# Cd4Hg2Se5S (Cm): setting the density by share of Hg replaced by Zn

At which share of Hg replaced by Zn does the density of Cd4Hg2Se5S (Cm) reach 5.70 g/cm³, within 0.04 g/cm³? Calculations with PET-OMat-S+D3(BJ) in UPET answer this. Runs are possible only at 0, 25, 50, 75 and 100 %.

A first calculation at 0 % returns 6.23 g/cm³. Too high: that was the outcome of the first run, made at the end of the available range. With the search now confined to one side, 50 % is tried next and gives 5.82 g/cm³. Drawing a straight line through the last two points puts the target near 65 %, so 75 % comes next and gives 5.60 g/cm³. Between 50 % and 75 % lies the target, 5.70 g/cm³, but neither of these neighbouring settings comes within the tolerance. 75 % gives the closest result, 5.60 g/cm³. Interpolating linearly between the two results gives an estimate of about 64 %.